Target for this series: a density of 3.25 g/cm³ for Na2GeO3 (Cmc2_1), within 0.01 g/cm³, by adjusting the biaxial strain in the (001) plane. Calculations are done with PET-OMat-S in UPET. Calculations could be carried out only at the following settings: -3, -1.5, 0, +1.5 and +3 %.

The first run, at 0 %, gave 3.20 g/cm³.

Given that stretching a crystal usually lowers its density, a value that is too low indicates on which side the next setting should lie. Accordingly, -3 % was chosen and gave 3.29 g/cm³.

The last two results, joined by a straight line, indicate roughly -1.7 %. At -1.5 %, the closest setting, the result was 3.25 g/cm³.

The target is thus met within the tolerance, and the search concludes.